Finding the biaxial strain in the (0001) plane at which PbSb2Te4 (R-3m) has the desired density

Calculations with LDA, run in CP2K, are used to find the biaxial strain in the (0001) plane that gives PbSb2Te4 (R-3m) a density of 7.127 g/cm³ within 0.010 g/cm³. Runs can be carried out at the following settings only: 0, +1.5, +3 and +4.5 %.

At 0 %, the first calculation yields 7.220 g/cm³. The value obtained is too high. Physically, stretching a crystal usually lowers its density. The search accordingly proceeds to +3 %, with a result of 7.031 g/cm³.

A straight line through the last two runs reaches the target at about +1.5 %. The nearest setting available is +1.5 %, which gives 7.124 g/cm³. The target is 7.127 g/cm³, and this result falls within the tolerance. The search ends after three runs.